We search for the pressure that brings the lattice parameter c of AlH3 (R-3c) to 11.36 Å, allowing 0.04 Å, using PBEsol in VASP. The setting can take the values 0, 5, 10, 15 and 20 GPa, and runs at intermediate settings are not possible.

At 5 GPa, the first result is 11.54 Å. Setting 15 GPa is tried next and gives 11.18 Å. The choice follows from the last result being too high, since pressure usually shortens the lattice parameters. From the last two runs, a linear estimate gives 10.0 GPa. At 10 GPa, the closest available setting, the result is 11.34 Å. The result is close enough to 11.36 Å, and no further runs are needed.